## Mean nearest-neighbour distance among crystals that contain copper

Calculations with PBE in VASP 6.6.1, done one candidate at a time, are used to find which of 8 crystals that contain copper has a mean nearest-neighbour distance of 2.5826 Å within 0.0300 Å. For every candidate the mean atomic mass is already available:

| candidate | mean atomic mass (u) |
|---|---|
| InCu3O2 (Pmma) | 56.2 |
| MgCuS2 (P-4m2) | 38.0 |
| Fe5CuPt2 (Cmmm) | 91.6 |
| PrCuO2 (R-3m) | 59.1 |
| RbVCuN2 (P-4m2) | 45.6 |
| CuAgPdSn (F-43m) | 99.1 |
| CuAsH2O4 (Pna2_1) | 25.6 |
| Fe2CuAuP2 (P-4m2) | 72.4 |

Within crystals that contain copper, earlier results link a higher mean atomic mass to a larger mean nearest-neighbour distance in most cases, which guides the choice of candidates.

For InCu3O2, the first candidate, the calculation gives 1.9590 Å. Since the result falls short of the target, Fe5CuPt2 follows, its mean atomic mass being higher at 91.6 u. The result is 2.6033 Å. This crystal matches the target of 2.5826 Å and is the one that was looked for. The search ends after two runs.